# The ionisation energy of films that contain gallium and a search for a set value

There are 11 films that contain gallium to choose from. We want one with an ionisation energy of 4.96 eV, give or take 0.04 eV. We calculate one candidate at a time with PBE+D3(BJ) in GPAW. Before these calculations, the structures had been relaxed with a different method, PBE. Below is the band gap of each candidate. These numbers are from earlier calculations.

\begin{tabular}{lrrr}
\hline
candidate & crystal structure & film & band gap (eV) \\
\hline
GaBP2(11-20) & P3m1 & 8.8 Å & 0.647 \\
AlGaAsN(11-20) & P3m1 & 3.6 Å & 2.175 \\
Al2Ga2BiSb2As(11-20) & – & 9 Å, As at the surface & 0.699 \\
GaBi(110) & zinc blende & 4.6 Å & 0.627 \\
GaInSbP(11-20) & P3m1 & 4.3 Å & 1.452 \\
Al2GaP3(010) & Cc & 17.5 Å & 1.170 \\
Ga2O3(0001) & R-3c & 6.8 Å & 2.890 \\
Ga3In2P5(100) & Imm2 & 6.0 Å & 0.704 \\
GaBAs2(11-20) & R3m & 7.5 Å & 0.711 \\
Ga6As5P(010) & Cm & 12.1 Å & 1.020 \\
Ga2InSb2P(11-20) & P3m1 & 6.5 Å & 0.476 \\
\hline
\end{tabular}

For films that contain gallium, earlier results show that the band gap and the ionisation energy mostly rise together. So a larger band gap points to a higher ionisation energy. I chose candidates with this in mind.

The first candidate is GaInSbP(11-20). Its ionisation energy comes out as 5.06 eV. The result is above the target. The next candidate should have a smaller band gap. We choose Al2GaP3(010), at 1.170 eV. It gives 5.61 eV. Al2GaP3(010) did not behave as expected. Its result is further from the target. This shows that band gap is not the only factor. We keep searching. Since the result is too high, we look for a smaller band gap. Ga2InSb2P(11-20) has 0.476 eV. Its result is 4.80 eV. From the last two results, a straight line suggests a band gap near 0.613 eV. We take GaBi(110), whose band gap is 0.627 eV. The result is 4.43 eV. The result for GaBi(110) moved away from the target. This goes against the rule of thumb. So band gap is not all that counts. We continue the search. Since the result is too low, we look for a larger band gap. Ga6As5P(010) has 1.020 eV. Its result is 4.96 eV. Ga6As5P(010) gives 4.96 eV, which is close enough to 4.96 eV. The search is finished after five runs.